Which of 15 caesium-doped crystals has a substitution energy of 1.59 eV, within 0.20 eV? To answer this, the substitution energy is calculated with PET-OMat-S in UPET for one candidate after another. Previous calculations provide the distance to the site's neighbours for all candidates, summarised here.

| candidate | crystal structure | defect | mean distance to neighbours (Å) |
|---|---|---|---|
| Ba2NaOsO6 | Fm-3m | Cs-doped, cell of 40 atoms | 3.079 |
| SrAlGaTe4 | I222 | Cs-doped, cell of 28 atoms | 3.758 |
| BaPd2As2 | I4/mmm | Cs-doped, cell of 25 atoms | 3.752 |
| BaZnCuAs2 | I-4m2 | Cs-doped, cell of 25 atoms | 3.790 |
| Ba2TiRuO6 | P4/mmm | Cs-doped, cell of 30 atoms | 2.928 |
| BaCaTi2O6 | Amm2 | Cs-doped, cell of 40 atoms | 2.967 |
| Ba2ZrRuO6 | P4/mmm | Cs-doped, cell of 40 atoms | 3.023 |
| KNaMg2F6 | P4/mmm | Cs-doped, cell of 40 atoms | 2.957 |
| RbBi2 | cubic Laves | Cs-doped, cell of 24 atoms | 4.133 |
| BaY2O4 | spinel | Cs-doped, cell of 56 atoms | 2.687 |
| BaCaAl8 | Cmmm | Cs-doped, cell of 40 atoms | 3.541 |
| SrAl4 | I4/mmm | Cs-doped, cell of 25 atoms | 3.550 |
| BaCu2O2 | I4_1/amd | Cs-doped, cell of 30 atoms | 3.096 |
| KNaTiF6 | F-43m | Cs-doped, cell of 36 atoms | 3.093 |
| K4ZnAsP | R3m | Cs-doped, cell of 28 atoms | 3.819 |

The selection is guided by a trend seen in earlier results for caesium-doped crystals: a larger distance to the site's neighbours mostly comes with a lower substitution energy.

1. The search begins with Cs-doped BaY2O4. Its substitution energy is 3.84 eV.
2. Since the value is too high, the next choice is Cs-doped BaCaAl8, with a larger distance to the site's neighbours of 3.541 Å. The result is 2.06 eV.
3. From the last two results, a straight line reaches the target at a distance to the site's neighbours of roughly 3.766 Å. The remaining candidate closest to this is Cs-doped SrAlGaTe4, at 3.758 Å, and it gives 1.73 eV.

With this result, the search for a crystal near 1.59 eV is complete.